Picking one of the crystals that contain selenium by its minimum direct gap

Out of 10 crystals that contain selenium, I wanted one whose minimum direct gap came to 1.138 eV within 0.080 eV. I ran HSE06@PBE calculations in GPAW, one candidate after another. The geometries came from an earlier relaxation with PBEsol. Each candidate's mean atomic mass was known in advance and is given here.

| candidate | structure | mean atomic mass (u) |
|---|---|---|
| NaYSe2 | R-3m | 67 |
| ZrHf3Se8 | Amm2 | 105 |
| SnSeS | Cm | 77 |
| Zn6Cd2SeS7 | P3m1 | 58 |
| Ge5Te2Se2S | Cm | 81 |
| Na2CdSnSe4 | I-42m | 74 |
| NaLiY2Se4 | C2/m | 65 |
| Ag2SeBr6 | Fm-3m | 86 |
| Mg3Te2Se | P-3m1 | 68 |
| Pb3Te2Se | P-6m2 | 159 |

Earlier results for crystals that contain selenium showed that those with a higher mean atomic mass mostly had a smaller minimum direct gap, so I used that to guide the choice.

The first candidate was Ag2SeBr6, and its minimum direct gap came out as 2.040 eV. Too high, so I moved to a higher mean atomic mass and tried ZrHf3Se8, whose mean atomic mass is 105 u. The result was 1.088 eV. That was within the tolerance of the target, so this crystal was the one I was looking for.